## Selection of a crystal with a chosen elastic constant C44 from crystals that contain caesium

This search runs through 11 crystals that contain caesium to find an elastic constant C44 of 16 GPa, allowing 1 GPa. Calculations with PET-OMat-S in UPET 0.3.1 are done for one crystal at a time.

For each candidate, the volume per atom is already available from previous calculations.

```
candidate	volume per atom (Å³)
Cs2GePbI6 (P4/mmm)	48.1
CsRbSnI6 (F-43m)	47.7
Cs2NaBiF6 (Fm-3m)	20.3
Cs4AgRhC4 (P-3m1)	30.5
Cs2MgPbBr6 (P4/mmm)	38.3
Cs2MnCoI6 (P-3m1)	41.3
Cs2CuPbBr6 (Fm-3m)	34.7
CsZrCl3 (P6_3/mmc)	30.9
Cs2NaInF6 (Fm-3m)	18.6
CsRbAu2 (P4/mmm)	39.3
Cs2AlAgBr6 (Fm-3m)	32.7
```

Previous results for crystals that contain caesium relate the two properties. Those with a larger volume per atom mostly have a lower elastic constant C44, and this directs the choice. The search starts with Cs2NaInF6, which gives 20 GPa. Since the value is too high, the search moves to a larger volume per atom. Cs4AgRhC4, with 30.5 Å³, gives 2 GPa. A straight line through the two most recent points reaches the target at a volume per atom of roughly 21.2 Å³. The nearest candidate left is Cs2NaBiF6, at 20.3 Å³, and its result is 16 GPa. The target was 16 GPa. This crystal meets it within the tolerance, so the search stops here.